In this exercise we ask at which share of Pd replaced by Pt the density of PdSe2 (Pa-3) reaches 9.3 g/cm³, within 0.1 g/cm³. We answer the question with r2SCAN calculations in the unnamed plane-wave code. For this task, the runs have been set up at 0, 25, 50, 75 and 100 % and at no other settings.

As a starting point we take 50 %, and the result is 8.6 g/cm³.

The result falls short of the target. To find out which way to move, we need a second run, at 0 %, and this one gives 7.2 g/cm³.

Fitting a straight line through the last two runs, we expect the target at about 75 %, so the next run is at 75 %, the nearest possible setting. It gives 9.3 g/cm³.

The result is within the accepted tolerance, so we can stop.